## Searching crystals of space group I-4 for a wanted shear modulus

Question: which of the 11 crystals of space group I-4 reaches a shear modulus of 20.60 GPa, within 1.00 GPa? It is answered by calculating one candidate at a time with PBEsol in GPAW.

From earlier calculations, the candidates have the volumes per atom shown in the table.

| candidate | volume per atom (Å³) |
|---|---|
| GaCuHg2Se4 | 25.096 |
| NaAl2AgSe4 | 25.137 |
| Al4SeC2S | 15.858 |
| In4SeC2S | 20.968 |
| Cd2SiGeP4 | 21.539 |
| GaInCdSiAs4 | 24.548 |
| HfSnS4 | 27.627 |
| MgZn4S5 | 19.856 |
| MgCdSi2As4 | 23.535 |
| Al4SbAs2P | 23.702 |
| Li2AlInSe4 | 24.480 |

To choose the next candidate, use the trend seen earlier for crystals of space group I-4: those with a larger volume per atom mostly have a lower shear modulus. First comes Al4SeC2S. Its shear modulus is 63.12 GPa. Above the target: a larger volume per atom is needed, and GaInCdSiAs4, at 24.548 Å³, gives 33.20 GPa. That is too high, so a crystal with a larger volume per atom comes next: HfSnS4, with a volume per atom of 27.627 Å³. It gives 6.86 GPa. Drawing a straight line through the last two results gives a volume per atom of about 26.021 Å³ for the target. Next, then, is NaAl2AgSe4 (25.137 Å³), with 12.12 GPa. That is too low, so a crystal with a smaller volume per atom comes next: GaCuHg2Se4, with a volume per atom of 25.096 Å³. It gives 20.23 GPa. Here the crystal meets the target of 20.60 GPa, and no further candidates need checking.